We look for the biaxial strain in its plane at which ZrTiSnSe6 (single layer) has a minimum direct gap of 1.341 eV, within 0.020 eV, and run HSE06 calculations in VASP to find it. We relax the crystal structures with r2SCAN before these calculations. We pick the answer from -1.2, 0, +1.2 and +2.4 %, because those are the only settings we can run.

We start at +1.2 % and get 1.385 eV. Since the value is too high and one point gives no direction, we add a run at 0 %, which yields 1.304 eV. Our runs at 0 % and +1.2 % enclose 1.341 eV, but both miss it by more than the tolerance, and no setting lies between them. We therefore report 0 % as the closest, with 1.304 eV. A linear estimate places 1.341 eV at about +0.5 %.